The band gap of GaP (wurtzite) as a function of thickness of a film with (11-20) faces: locating a target value

We look for the thickness of a film with (11-20) faces that brings the band gap of GaP (wurtzite) to 2.1 eV, allowing a tolerance of 0.1 eV. The calculations use RPBE+D3 in GPAW. Note for reference: the atomic positions and cells were relaxed with PBEsol before these calculations were run. Since calculations could be done at 3.8, 7.7, 11.5 and 15.3 Å only, the question must be answered among these values.

We begin at 7.7 Å and obtain 1.8 eV. The result lies below the target, and the direction is not yet known, so we add a run at 11.5 Å. It gives 1.6 eV. The last step went the wrong way, so the next run is at 3.8 Å, on the other side. It gives 2.1 eV. The result is therefore acceptable and no further runs are needed.